This section searches for the biaxial strain in its plane that brings the mean nearest-neighbour distance of Hf2TeSeS2 (single layer) to 2.6087 Å, to within 0.0005 Å, using PBEsol calculations in GPAW 26.7.0. For this question the available settings are 0, +0.5, +1 and +1.5 %. No other values can be computed.

The result of the first run, at 0 %, is 2.6021 Å. Here the value is too low, and stretching a crystal usually moves its atoms apart. This points to +1 % as the next setting, which yields 2.6087 Å. The result lies within the tolerance, and the search stops here.